Among 9 crystals that contain carbon, I am looking for one with a density of 6.4 g/cm³, within 0.4 g/cm³. I calculate the density one candidate at a time with CHGNet 0.3.0 in the chgnet package. Here is the mean atomic mass of every candidate, known in advance.

\begin{tabular}{lrr}
\hline
candidate & structure & mean atomic mass (u) \\
\hline
SnC & wurtzite & 65 \\
Ga4CN2O & I-42m & 42 \\
SiC & zinc blende & 20 \\
HfC & NiAs type & 95 \\
ZnSiB2C & Pmn2\_1 & 25 \\
In4CN2O & I-42m & 64 \\
Hf4CN3 & C2/m & 96 \\
Ti6CN5 & P2/m & 31 \\
TiWC2 & R-3m & 64 \\
\hline
\end{tabular}

I used a trend from earlier results for crystals that contain carbon. Those with a higher mean atomic mass mostly also have a higher density.

1. The first calculation, for Hf4CN3, gives 13.4 g/cm³.
2. Since the result is too high, I moved to Ga4CN2O, whose mean atomic mass is lower at 42 u. The result is 5.7 g/cm³.
3. The value is below the target. I therefore chose In4CN2O, with its higher mean atomic mass of 64 u, and got 6.4 g/cm³.

I therefore ended the search here, since this is the crystal I set out to find.